# Search for a specific band gap among crystals that contain silver

Among 10 crystals that contain silver, I looked for one with a band gap of 2.828 eV (within 0.100 eV), calculating candidates one by one with B3PW91 in VASP. The crystal structures had been relaxed with r2SCAN before these calculations. The mean atomic mass is already known for all candidates:

```json
[
  {"candidate": "Al2CuAgO4", "structure": "P-6m2", "mean atomic mass (u)": 36.2},
  {"candidate": "Ag2HgSnSe2S2", "structure": "C2", "mean atomic mass (u)": 94.6},
  {"candidate": "Ag2HgSnSe2S2", "structure": "Cm", "mean atomic mass (u)": 94.6},
  {"candidate": "Ag2HgSnSe2S2", "structure": "Amm2", "mean atomic mass (u)": 94.6},
  {"candidate": "Y2CuAgO4", "structure": "P-6m2", "mean atomic mass (u)": 51.7},
  {"candidate": "Ga2CuAgO4", "structure": "P-6m2", "mean atomic mass (u)": 46.9},
  {"candidate": "Sc2CuAgO4", "structure": "P-6m2", "mean atomic mass (u)": 40.7},
  {"candidate": "Ag2HgSnSe2S2", "structure": "Fmm2", "mean atomic mass (u)": 94.6},
  {"candidate": "CuAgBi2O4", "structure": "P-6m2", "mean atomic mass (u)": 81.7},
  {"candidate": "CdAg2SnSe2S2", "structure": "Fmm2", "mean atomic mass (u)": 83.6}
]
```

Earlier results for crystals that contain silver show that those with a higher mean atomic mass mostly have a smaller band gap, and this is used to guide the choice of candidates. The first candidate is Ag2HgSnSe2S2 (Amm2), with a calculated band gap of 0.979 eV. That is too low, so the next candidate should have a lower mean atomic mass: Ga2CuAgO4, at 46.9 u. It gave 2.058 eV. Since the result is below the target, I chose a crystal with a lower mean atomic mass, namely Al2CuAgO4 (36.2 u), which gave 2.805 eV. This crystal is therefore the one that was sought.